To find which of 14 crystals that contain carbon has a transverse speed of sound of 2.9 km/s within 0.1 km/s, candidates are calculated one at a time with PBEsol in the unnamed plane-wave code. The mean atomic mass of each candidate is already known and is listed below:

| candidate | mean atomic mass (u) |
|---|---|
| NbWC (R3m) | 96.3 |
| HfNbC2 (P4/mmm) | 73.9 |
| Nb3Mo3C2N4 (P-3m1) | 53.9 |
| TiAlMo2C2 (P6_3/mmc) | 48.5 |
| HfVSiC (P4/mmm) | 67.4 |
| TaRuWC (P-6m2) | 119.5 |
| NbMoSiC (P-6m2) | 57.2 |
| Zr2Nb2CN (P4mm) | 65.7 |
| Hf2Nb4C3 (C2/m) | 85.0 |
| TaV2CN2 (P3m1) | 53.8 |
| ZrTiC2 (P4/nmm) | 40.8 |
| ScNbC2 (R-3m) | 40.5 |
| Ta6C2N (P312) | 124.9 |
| NbVCS (R3m) | 47.0 |

The choice is guided by a trend seen in earlier results for crystals that contain carbon: those with a higher mean atomic mass mostly show a lower transverse speed of sound.

The first candidate is ZrTiC2, with a transverse speed of sound of 5.4 km/s.

Too high, so TaRuWC is tried next, with a higher mean atomic mass of 119.5 u. Its result is 3.0 km/s.

This is the crystal the search was looking for, found after two runs.